For MgZn2O3 (P3m1), the aim is a volume per atom of 14.224 Å³, within 0.200 Å³. The share of Zn replaced by Cd is varied, and each setting is calculated with r2SCAN in the unnamed code. The accessible settings are limited to 0, 25, 50, 75 and 100 %.

At 75 %, the first calculation gives 13.928 Å³. The value so far falls short of the target. To find the direction, a second run is made at 25 %, which gives 12.488 Å³. The direction of the last step was wrong. The search turns to 100 %, which yields 14.745 Å³. The neighbouring settings 75 % and 100 % bracket the target of 14.224 Å³. Neither result lies within the tolerance. The closer of the two is 75 %, with 13.928 Å³. A straight line between the two results reaches the target at about 84 %.